The task is to find a crystal with a mean nearest-neighbour distance of 2.512 Å, within 0.009 Å, among 8 crystals that contain vanadium. Each candidate is calculated separately with PBE+D3(BJ) in VASP. The candidates and their known mean atomic masses appear in the table.

```
candidate  structure  mean atomic mass (u)
VWTe2S2         P3m1                    92
HfVCl8            P2                    51
V2O5            Cmcm                    26
VPtSe4          C2/m                    94
VNiS4          P-6m2                    40
VPt2Te6         C2/m                   134
VPt2Se6         C2/m                   102
VPt2S6          C2/m                    70
```

In earlier results for crystals that contain vanadium, the mean atomic mass and the mean nearest-neighbour distance mostly rise together, so a higher mean atomic mass points to a larger mean nearest-neighbour distance. This rule informs the choice.

The search starts with HfVCl8. The result is 2.307 Å.

This is too low, so a crystal with a higher mean atomic mass comes next. It is VPt2S6, with a mean atomic mass of 70 u, and it gives 2.380 Å.

Through the two latest results we draw a straight line, which meets the target near a mean atomic mass of 104 u. We take VPt2Se6, with 102 u, and obtain 2.515 Å.

The result falls within the tolerance around the target. This crystal is therefore the one looked for, found after three runs.